The aim is a longitudinal speed of sound of 11.258 km/s for SiO2 (rutile), within 0.050 km/s. The biaxial strain in the (001) plane required is searched for with PBEsol in Quantum ESPRESSO 7.5. Calculations are available for 0, +0.8, +1.6 and +2.4 % only.

A first run at 0 % gives 11.635 km/s. The first run was made at the extreme setting and gave a value that is too high, so only settings on one side remain. The next run, at +0.8 %, gives 11.397 km/s. A linear estimate from the last two runs places the target at about +1.27 %, so the nearest available setting, +1.6 %, is used. It gives 11.140 km/s. The results for the neighbouring settings +0.8 % and +1.6 % bracket the target of 11.258 km/s, and no setting in between is available. Neither is within the tolerance. +1.6 % is closest, with 11.140 km/s. By linear interpolation the target corresponds to about +1.23 %.